We look for a crystal among 9 crystals that contain arsenic whose formation energy is -0.35 eV/atom, within 0.01 eV/atom. The formation energy is calculated with PBE+D3, using GPAW, for one candidate after the other.

We start from the mean nearest-neighbour distance of each candidate, which earlier calculations have already provided:

```json
[
  {"candidate": "Ga4SbAs3 (Amm2)", "mean nearest-neighbour distance (Å)": 2.50},
  {"candidate": "GaInAs2 (P-4m2)", "mean nearest-neighbour distance (Å)": 2.54},
  {"candidate": "Al2SbAs (P3m1)", "mean nearest-neighbour distance (Å)": 2.54},
  {"candidate": "Ga3InAs4 (P-43m)", "mean nearest-neighbour distance (Å)": 2.51},
  {"candidate": "Al2AsP (P3m1)", "mean nearest-neighbour distance (Å)": 2.41},
  {"candidate": "AlGa2As3 (P3m1)", "mean nearest-neighbour distance (Å)": 2.47},
  {"candidate": "AlGa2In2As3P2 (Cm)", "mean nearest-neighbour distance (Å)": 2.45},
  {"candidate": "SiAs2O7 (P6_3/m)", "mean nearest-neighbour distance (Å)": 1.72},
  {"candidate": "Al4SbAs2P (Pm)", "mean nearest-neighbour distance (Å)": 2.45}
]
```

Earlier results for crystals that contain arsenic show that those with a larger mean nearest-neighbour distance mostly have a higher formation energy. We use this to guide the choice of the next candidate. A first calculation for GaInAs2 gives -0.29 eV/atom. That is too high. Moving to a smaller mean nearest-neighbour distance, we take Ga4SbAs3, whose mean nearest-neighbour distance is 2.50 Å. Its result is -0.29 eV/atom. Too high. The next choice is AlGa2In2As3P2, with a smaller mean nearest-neighbour distance of 2.45 Å, and it yields -0.35 eV/atom. With a result this close to -0.35 eV/atom, this crystal is the answer, found after three runs.